# Strain along [001] under uniaxial stress required for a given volume per atom of Pd3Bi2Se2 (C2/m)

Calculations with PBEsol in VASP were used to establish at which strain along [001] under uniaxial stress the volume per atom of Pd3Bi2Se2 (C2/m) comes to 21.376 Å³, with a tolerance of 0.006 Å³. Only the settings -1.5, -0.75, 0, +0.75 and +1.5 % can be used for the runs.

Starting at -1.5 % gave 21.278 Å³. It is known that stretching a crystal usually gives it more volume. Because the current value is too low, 0 % was chosen next, and it yielded 21.338 Å³. A linear estimate from the last two results places the target near +0.95 %. The closest available setting is +0.75 %, which gave 21.364 Å³. Since the target was approached but not reached, the setting was taken further to +1.5 %, where 21.392 Å³ was obtained. Neither +0.75 % nor +1.5 % gives a result within the tolerance of the target, although 21.376 Å³ lies between the two. No further settings are available between them. The best result is 21.364 Å³, obtained with +0.75 %, and the target corresponds to about +1.07 % on a straight line between the two results.